# Choosing the share of As replaced by Sn for a set lattice parameter c in SrCuAs (P6_3/mmc)

The task is to find the share of As replaced by Sn at which SrCuAs (P6_3/mmc) has a lattice parameter c of 8.678 Å, within 0.008 Å. The calculations use HSE06 in VASP. Runs are possible only at 0, 4.17, 6.25 and 12.5 %.

The first run, at 0 %, gives 8.519 Å.
The first run used a setting at one end of the range. Its value was too low. Only settings on one side remain. The next run uses 4.17 %. It gives 8.557 Å.
The last step went the right way, but not far enough. The next run goes further, to 6.25 %. It gives 8.569 Å.
That moved toward the target but stopped short. A run further on, at 12.5 %, gives 8.681 Å.
This lies within the tolerance. The search ends after four runs.